For MoS2 (single layer), the mean nearest-neighbour distance should be 2.422 Å, within 0.001 Å. Which biaxial strain in its plane gives this? rev-vdW-DF2 calculations in CP2K 2026.2 are used to find out. We can run the calculation at 0, +0.5, +1 and +1.5 % only.

Start at +0.5 %. The result is 2.418 Å. The result is too low. Recall that stretching a crystal usually moves its atoms apart. We therefore try +1.5 % and get 2.425 Å. A linear estimate from the last two runs gives about +1.07 %. The closest setting we can use is +1 %. The result is 2.422 Å. This meets the target 2.422 Å. No further runs are needed.